Question: at which biaxial strain in its plane does the band gap of SnP2S6 (single layer) reach 1.348 eV, within 0.004 eV? Calculations with PBE in VASP answer it. Only the following settings are available: 0, +1, +2 and +4 %.

First run: 0 %, giving 1.358 eV. The first run used a setting at one end of the range. Its result was too high. Only settings on one side remain. The next run uses +1 % and gives 1.348 eV. This lies within the tolerance. The search ends.